### Crystals of space group I2_12_12_1: looking for a chosen effective electron mass

I look for an effective electron mass of 0.40 mₑ, within 0.02 mₑ, among 9 crystals of space group I2_12_12_1. The calculations are done with r2SCAN in the unnamed plane-wave code, one crystal at a time. The table below lists the band gap of every candidate, taken from earlier calculations.

```
candidate    band gap (eV)
PNO                   5.81
MgPbAsP               0.48
Al3AgAsPTe2           0.98
ZnSiSbAs              0.70
SbNO                  1.59
CdSnAsP               0.36
AsNO                  2.86
LiInSeS               2.40
LaHfNO2               2.87
```

I rely on a pattern seen earlier for crystals of space group I2_12_12_1: those with a larger band gap mostly show a larger effective electron mass.

My first choice is PNO, with a result of 0.71 mₑ. The result is too high. The next candidate should have a smaller band gap, so I take LaHfNO2, with 2.87 eV, and obtain 0.67 mₑ. Since the value lies above the target, I choose a crystal with a smaller band gap. This is Al3AgAsPTe2 (0.98 eV), which gives 0.39 mₑ. That meets the target 0.40 mₑ within the tolerance, so the search ends with this crystal.